**Finding the right elastic constant C44 among crystals with the rock-salt structure that contain oxygen**

The aim here is to find, among 8 crystals with the rock-salt structure that contain oxygen, one with an elastic constant C44 of 35.00 GPa to within 2.00 GPa. Each candidate is calculated in turn using PBE in GPAW 26.7.0. Earlier calculations give the volume per atom of each candidate, as listed below.

```
candidate  volume per atom (Å³)
MgO                       9.620
CaO                      14.161
ZnO                      10.120
BaO                      21.958
HgO                      14.967
CdO                      13.494
SnO                      16.686
SrO                      17.616
```

Among crystals with the rock-salt structure that contain oxygen, earlier results indicate that the volume per atom and the elastic constant C44 tend to move in opposite directions. This is used to guide the choice.

1. We begin with MgO, whose elastic constant C44 comes out as 141.36 GPa.
2. Since the result is above the target, the next candidate should have a larger volume per atom. We pick BaO (21.958 Å³), which gives 36.28 GPa.

It therefore matches the target of 35.00 GPa, and the search is complete.